The density of KMnP (P4/nmm) should come to 3.64 g/cm³, give or take 0.06 g/cm³. We vary the pressure and compute the density with PBE in VASP. The search is limited to 0, 2, 4 and 8 GPa. Runs at other settings are not possible.

Starting at 0 GPa yields 2.70 g/cm³.
So far the result is too low. We know that pressure raises the density. This points to 2 GPa, which gives 3.00 g/cm³.
A linear estimate from the last two runs points to about 6.3 GPa. We run the nearest setting, 8 GPa, and get 3.96 g/cm³.
The results at 2 GPa and 8 GPa bracket the target. The run at 4 GPa, in between, gives 3.61 g/cm³.
This is within the tolerance, so the search ends.